This memo describes a search among 11 crystals that contain gallium for a crystal whose band gap is 5.09 eV, within 0.03 eV. Each candidate is calculated in turn with PBEsol+D3(BJ) in GPAW 26.7.0. The calculations were performed on crystal structures previously relaxed with PBE+D3(BJ).

The following table gives the mean atomic mass of every candidate. These values are known beforehand.

```
candidate,structure,mean atomic mass (u)
GaBiI,P-3m1,135.20
GaAgTeSe,P3m1,96.04
GaTe,P6_3/mmc,98.66
AlGaIn2Se3S,P3m1,74.41
AlGa2In3Se4S2,Cm,74.24
GaSbI,P-3m1,106.13
Ga4In4Se5S3,Pm,76.83
AlGa4In3Te8,P3m1,104.45
GaS,NiAs type,50.89
GaH4NF4,I4/mcm,16.38
GaSe,P-6m2,74.35
```

In earlier results for crystals that contain gallium, the mean atomic mass and the band gap mostly move in opposite directions, so that a higher mean atomic mass tends to mean a smaller band gap. The candidates are picked with this in mind.

1. First, GaSe is calculated, giving 0.70 eV.
2. The result is below the target. We therefore move to a crystal with a lower mean atomic mass, namely GaS (50.89 u), which gives 0.00 eV.
3. For GaS, the value moved away from the target rather than toward it. The mean atomic mass is therefore not all that counts, and the search goes on. Since the value is too low, the next choice is GaH4NF4, with a lower mean atomic mass of 16.38 u. The result is 5.09 eV.

That value is close enough to 5.09 eV, so this crystal is the one sought, found after three runs.